### Finding the biaxial strain in its plane at which GaTe (single layer) reaches the wanted band gap

At which biaxial strain in its plane does the band gap of GaTe (single layer) come to 1.865 eV, within 0.020 eV? We answer this with r2SCAN calculations in GPAW. The available settings are limited to -2, -1, 0, +1 and +2 %.

The first result, at 0 %, is 1.815 eV. Too low. One point gives no direction, so the second run is at +1 %, giving 1.740 eV. A straight line through the last two runs reaches the target at about -0.7 %. The nearest available setting, -1 %, gives 1.896 eV. Outcome: no suitable setting. The results for the neighbours -1 % and 0 % enclose 1.865 eV, both outside the tolerance. -1 % is closest, giving 1.896 eV. The line through both results meets the target at roughly -0.6 %.